## Adjustment of biaxial strain in the (100) plane to set the volume per atom of Ti2NbN3 (Immm)

This section finds, by PBE calculations in VASP 6.6.1, the biaxial strain in the (100) plane at which the volume per atom of Ti2NbN3 (Immm) comes within 0.03 Å³ of 10.28 Å³. Calculations are available only at -2, -1, 0, +1 and +2 %.

Starting at 0 %, the value obtained is 10.01 Å³. The result is too low. The next setting, +1 %, was taken on the side indicated by the fact that stretching a crystal usually gives it more volume. It gave 10.14 Å³. A straight line through the last two results puts the target near +2.1 %. At +2 %, the nearest setting available, the value is 10.28 Å³. The deviation from the target 10.28 Å³ is within the tolerance, so the search stops here.